One at a time, 9 films that contain silicon are examined with r2SCAN in the unnamed code to find a crystal whose density of states near the Fermi level comes to 0.754 states/eV per atom, within 0.010 states/eV per atom. The following table gives the mean nearest-neighbour distance for every candidate, taken from earlier calculations.

```
candidate	crystal structure	film	mean nearest-neighbour distance (Å)
PtSi(001)	Pnma	9.0 Å	2.3941
ZrHf2TiSi4(100)	–	11 Å, Ti at the surface	2.5880
Si2C(001)	Fd-3m	6.1 Å	1.9750
Rh2SiGe(010)	Pmc2_1	6.4 Å	2.3114
Y2Sc2Si3(11-20)	P-6m2	11.8 Å	2.6585
Zr3Ti3SiGe2(10-10)	P-62m	6.1 Å	2.6384
ZrTaIr2Si2(100)	Pmn2_1	3.9 Å	2.4810
CoNiSi2(010)	Pmc2_1	11.5 Å	2.2340
WMoSi4(100)	Cmmm	9.0 Å	2.5242
```

Earlier results for films that contain silicon show that those with a larger mean nearest-neighbour distance mostly also have a higher density of states near the Fermi level, and this guides the choice among the candidates.

The first candidate is WMoSi4(100), whose density of states near the Fermi level comes out as 0.388 states/eV per atom.

The last result lies below the target, which points to a crystal with a larger mean nearest-neighbour distance. Zr3Ti3SiGe2(10-10), at 2.6384 Å, produces 1.228 states/eV per atom.

Linear estimation gives a mean nearest-neighbour distance of about 2.5740 Å for the target. Among the candidates left, ZrHf2TiSi4(100) lies nearest at 2.5880 Å, and its result is 0.506 states/eV per atom.

After three runs, the search closes without a match. Taken together with the rule that guided it, the results point to a crystal whose mean nearest-neighbour distance lies between 2.5880 Å and 2.6384 Å, yet none of the remaining candidates falls in that range. The nearest result was that of ZrHf2TiSi4(100), at 0.506 states/eV per atom.